Calculations with LDA (VASP 6.6.1) were used to establish which biaxial strain in the (11-20) plane brings the mean nearest-neighbour distance of Co3Ni2Si10 (R-3m) to 2.2767 Å, with a tolerance of 0.0040 Å. At -4.5, -3, -1.5 and 0 %, and at no other setting, runs could be performed.

A value of 2.2512 Å is obtained in the first run, at -1.5 %. So far the result is too low, and stretching a crystal usually moves its atoms apart. The search therefore moves to 0 %, where the value is 2.2745 Å. That is close enough to 2.2767 Å, and the search concludes after two runs.